## Adjustment of the volume per atom of B5P3N2 (Imm2) by variation of biaxial strain in the (010) plane

At which biaxial strain in the (010) plane does B5P3N2 (Imm2) attain a volume per atom of 9.254 Å³, within 0.020 Å³? The question was addressed by a series of PBE calculations in VASP. Calculations are available only at 0, +1, +2 and +3 %.

The first setting tested was +1 %, giving 9.423 Å³.

As the result is too high and stretching a crystal usually gives it more volume, the search was moved accordingly. With 0 %, 9.262 Å³ was obtained. This is within the tolerance of the target, and the search was ended after two runs.